This experiment determines, with PBE in the unnamed code, the biaxial strain in the (0001) plane at which MoSiC2 (P3m1) has a maximum zone-centre phonon frequency without LO shift within 1 cm⁻¹ of 739 cm⁻¹. No setting other than 0, +0.8, +1.6 and +2.4 % can be used in the runs.

First setting: 0 %. Result: 760 cm⁻¹. The first run used an end setting of the range and its result was too high, so only settings on one side remain. The next is +1.6 %, which gives 737 cm⁻¹. The target is bracketed by the runs at 0 % and +1.6 %. A run at +0.8 %, inside that range, gives 740 cm⁻¹. This meets the target of 739 cm⁻¹ within the tolerance, and the search stops here.